Setting the ionisation energy of BiSbTe3 (single layer) by varying the biaxial strain in its plane

The target is an ionisation energy of 5.19 eV for BiSbTe3 (single layer), with a tolerance of 0.01 eV. The setting to be varied is the biaxial strain in its plane. All runs use PBEsol in VASP 6.6.1. The choice of setting is limited. A run can be made at 0, +0.8, +1.6 and +3.2 % only.

The search starts at 0 %, which gives 5.14 eV. The value from the first run is too low. That run used the outermost setting, so nothing lies further in that direction. We therefore turn to +1.6 %, and obtain 5.25 eV. A linear estimate from the last two results points to about +0.73 %. We take the closest setting, +0.8 %, and obtain 5.19 eV. The result is close enough to 5.19 eV. The search is complete after three runs.